A search was made for the share of Fe replaced by Co that brought the density of FeNiB (Fmmm) to 8.019 g/cm³, within 0.020 g/cm³, using calculations with r2SCAN in VASP 6.6.1. Runs were possible only at the following settings: 0, 25, 50, 75 and 100 %.

The initial setting was 75 %, for which 8.145 g/cm³ was obtained.
Being too high, the result called for a second run, since one run alone did not indicate the direction. At 25 %, the value was 7.913 g/cm³.
A linear estimate from the last two runs placed the target near 48 %. The run was made at the closest available setting, 50 %, and gave 8.018 g/cm³.
This met the target of 8.019 g/cm³ within the tolerance, and no further runs were made.